**Finding the strain along [0001] under uniaxial stress that gives BaTiO3 (R3m) the wanted minimum direct gap**

This entry tracks the search for the strain along [0001] under uniaxial stress that brings the minimum direct gap of BaTiO3 (R3m) to 5.18 eV, within 0.01 eV, using PBEsol0 calculations in the unnamed code. The structures used here come from an earlier relaxation with PBE. Keep in mind that results exist only at -1.5, -1, -0.5 and 0 %.

A first calculation at 0 % comes out at 5.24 eV. An extreme setting was tried first. The value there is too high. Only one direction is left open. Setting −1 % is run next. It yields 5.13 eV. A straight line through the last two runs reaches the target at about −0.55 %. The nearest available setting is −0.5 %, which gives 5.18 eV. This lands within the tolerance around the target of 5.18 eV, so no further runs are needed.